**ZnCdSn2O4 (Pmm2): finding the pressure for a given density**

Target: a density of 7.17 g/cm³ for ZnCdSn2O4 (Pmm2), within 0.06 g/cm³. Variable: pressure. Method: r2SCAN+D3(BJ) in VASP 6.6.1. Runs can be made only at 0, 3, 6 and 9 GPa. Settings in between cannot be run.

A first calculation at 3 GPa yields 6.48 g/cm³. Because pressure raises the density and the current value is too low, the next setting to try is 9 GPa. This yields 7.16 g/cm³. This lies within the tolerance. The search ends.